**Target mean nearest-neighbour distance of CuTe2Cl (single layer): determination of the required biaxial strain in its plane**

The biaxial strain in its plane at which the mean nearest-neighbour distance of CuTe2Cl (single layer) reaches 2.407 Å within 0.001 Å is sought. It is determined by PBEsol calculations with GPAW 26.7.0. Calculations can be carried out only at 0, +1.2, +2.4 and +3.6 %.

The first run, at 0 %, gives 2.404 Å.
It is known that stretching a crystal usually moves its atoms apart. With the current value too low, +2.4 % was therefore chosen next, and 2.411 Å was obtained.
A linear estimate from the last two runs puts the target near +1.0 %. At +1.2 %, the closest setting available, 2.407 Å is obtained.
Since the target is reached within the tolerance, the search is complete.